### Finding the share of Au replaced by Sn that gives In5Ag4Au3 (Cm) a chosen mean nearest-neighbour distance

The goal here is to find the share of Au replaced by Sn at which In5Ag4Au3 (Cm) has a mean nearest-neighbour distance of 2.7991 Å, within 0.0070 Å. We answer this with r2SCAN, using VASP 6.6.1. You may choose only among 0, 33.3, 66.7 and 100 %, since no other settings can be run.

The first run, at 33.3 %, gives 2.8413 Å. We are above the target, but one run cannot tell us the direction. A second run at 100 % gives 2.9333 Å. Following a straight line through the last two points, the target should lie near 3 %. So the next run is at 0 %, the closest setting, and gives 2.8021 Å. This is within the tolerance, so the search ends after three runs.